This section searches 10 crystals with the half-Heusler structure that contain bismuth for one whose lattice parameter a is 6.3248 Å, within 0.0300 Å. Each candidate is calculated in turn with PBEsol in VASP. For every candidate, the mean atomic mass is known in advance. The values are as follows.

```
candidate  mean atomic mass (u)
YRuBi                    132.99
NbFeBi                   119.24
GdPtBi                   187.10
YNiBi                    118.86
DyPtBi                   188.85
YPtBi                    164.32
HfRhBi                   163.46
InNiBi                   127.50
VFeBi                    105.26
YPdBi                    134.77
```

For crystals with the half-Heusler structure that contain bismuth, earlier results indicate that the mean atomic mass and the lattice parameter a tend to rise together: a higher mean atomic mass mostly means a larger lattice parameter a. The choice of candidates follows this.

For the first candidate, YRuBi, the calculated lattice parameter a is 6.5744 Å. The result is too high. Turning to a lower mean atomic mass, the next candidate is VFeBi (105.26 u), which gives 5.8573 Å. According to a straight line through the last two results, a mean atomic mass of about 123.34 u should meet the target. The closest of the remaining crystals is NbFeBi, with 119.24 u, which gives 6.0065 Å. This is too low, so a crystal with a higher mean atomic mass is next: InNiBi, whose mean atomic mass is 127.50 u. It gives 6.3428 Å. With this, the search has found the crystal it was looking for after four runs.